Among 10 crystals of space group Fm-3m that contain chlorine, I looked for one with a density of 4.022 g/cm³ to within 0.050 g/cm³. The calculations were done with rev-vdW-DF2 in CP2K 2026.2, one candidate at a time.

Here are the candidates with their mean atomic masses, which are known in advance:

| candidate | mean atomic mass (u) |
|---|---|
| Rb2PtCl6 | 64.30 |
| Cs2InCuCl6 | 65.69 |
| K2CuPCl6 | 38.54 |
| Cs2YCuCl6 | 63.10 |
| Cs2AlCuCl6 | 56.90 |
| K2PbClF6 | 43.48 |
| Cs2PtCl6 | 74.84 |
| K2CuAsCl6 | 42.94 |
| Cs2CuBiCl6 | 75.10 |
| K2CuSbCl6 | 47.62 |

Earlier results for crystals of space group Fm-3m that contain chlorine show that those with a higher mean atomic mass mostly have a higher density, so I used that to guide the choice.

First came Cs2AlCuCl6. Its density came out at 3.792 g/cm³. Since the result is below the target, I moved to a higher mean atomic mass and took Cs2YCuCl6 (63.10 u), which gave 3.733 g/cm³. Against the rule of thumb, Cs2YCuCl6 took the result further from the target. So the mean atomic mass is only part of the picture, and the search continues. Since the result is below the target, I moved to a higher mean atomic mass and took Cs2InCuCl6 (65.69 u), which gave 4.033 g/cm³. That matches the target of 4.022 g/cm³ within the tolerance, so this is the crystal I was looking for. It took three runs to find it.